The band gap of PbS (rock salt) depends on the biaxial strain in the (001) plane, and the task is to find the setting at which it equals 1.53 eV within 0.01 eV. All calculations use B3LYP in VASP. The geometries were taken from an earlier relaxation with r2SCAN. For this question, the available settings are 0, +1.2, +2.4 and +3.6 %. Runs at any setting in between cannot be made.

The search begins at 0 %, where the result is 1.47 eV.
The search began at one of the two extreme settings, and the value obtained there was too low. This leaves only the settings on a single side as options, and +2.4 % was run next. It gave 1.58 eV.
The last two runs define a straight line that crosses the target at about +1.3 %. Of the available settings, +1.2 % is closest, and it yields 1.53 eV.
With this result the target of 1.53 eV is met within the tolerance, and the search ends.

Each of the runs mentioned above is listed in the table that follows, in the order of calculation.

| strain (%) | band gap (eV) |
|---|---|
| 0 | 1.47 |
| 2.4 | 1.58 |
| 1.2 | 1.53 |